This section describes a search for the strain along [010] under uniaxial stress at which the calculated volume per atom of ZnSiO3 (C2/m) equals 9.738 Å³ within 0.007 Å³. All runs used PET-OMat-S as implemented in UPET. Runs are available at -2.25, -1.5, -0.75 and 0 % and at no other settings.

The first run, at 0 %, gives 9.830 Å³. The value obtained so far is too high. Since stretching a crystal usually gives it more volume, the next run was made at -0.75 %, which gives 9.784 Å³. From the last two runs, a linear estimate puts the target at approximately -1.50 %. At -1.5 %, the closest available setting, the value is 9.739 Å³. With the target of 9.738 Å³ now matched within the tolerance, the search ends after three runs.